## A target density among crystals of space group Amm2 that contain oxygen

The question now is which of 12 crystals of space group Amm2 that contain oxygen has a density of 2.75 g/cm³, to within 0.10 g/cm³. I calculate the density with PBEsol in VASP 6.6.1, one candidate at a time. For every candidate the mean atomic mass is known in advance, as the following table shows.

\begin{tabular}{lr}
\hline
candidate & mean atomic mass (u) \\
\hline
Ti2S3O & 34.65 \\
KYTi2O6 & 31.97 \\
TaVBi2O10 & 57.85 \\
ScSn2BiO6 & 58.73 \\
InSb3Se2O4 & 70.20 \\
Na4CrSO8 & 21.71 \\
MgZnO2 & 30.42 \\
Na2TaNbO6 & 41.58 \\
Sc3InSe2O4 & 47.16 \\
NaLaTi2O6 & 35.36 \\
KYSn2O6 & 46.14 \\
RbKTa2O6 & 58.25 \\
\hline
\end{tabular}

Earlier results tell me that, for crystals of space group Amm2 that contain oxygen, the density mostly follows the mean atomic mass. This guides which candidate I try next.

To begin, I calculate KYTi2O6 and obtain a density of 4.57 g/cm³. Too high, then. I move to Na4CrSO8, whose mean atomic mass is lower at 21.71 u, and get 2.76 g/cm³. That meets the target 2.75 g/cm³ within the tolerance, so the search ends with this crystal.